At what thickness of a film with (110) faces does the mean nearest-neighbour distance of VRu (CsCl type) reach 2.5398 Å, to within 0.0030 Å? We answer this with calculations using PET-OMat-S in UPET. We are restricted to the settings 4.2, 8.4, 12.6 and 16.8 Å, and no other runs can be performed.

A first calculation at 8.4 Å yields 2.5314 Å. This is too low, and a single run does not tell us which way to go, so we make a second run at 4.2 Å. It gives 2.4880 Å. That moved away from the target, so the next run is at 12.6 Å, on the opposite side, and yields 2.5392 Å. Since this is close enough to the target of 2.5398 Å, no further runs are needed.